This section looks for the biaxial strain in the (0001) plane at which the density of Rh2O3 (R-3c) comes to 7.853 g/cm³ (to within 0.009 g/cm³). The calculations use r2SCAN+D3(BJ) in the unnamed plane-wave code. Runs are possible at 0, +1, +2 and +3 % and at no other settings.

At 0 %, the starting point, the result is 8.029 g/cm³. So far the result is too high. Given that stretching a crystal usually lowers its density, the setting on the side indicated is +1 %, and it yields 7.971 g/cm³. A linear estimate from the last two runs puts the target at roughly +3.0 %. We therefore run at +3 %, the closest available setting, and obtain 7.857 g/cm³. That is close enough to the target to count, and the search ends here.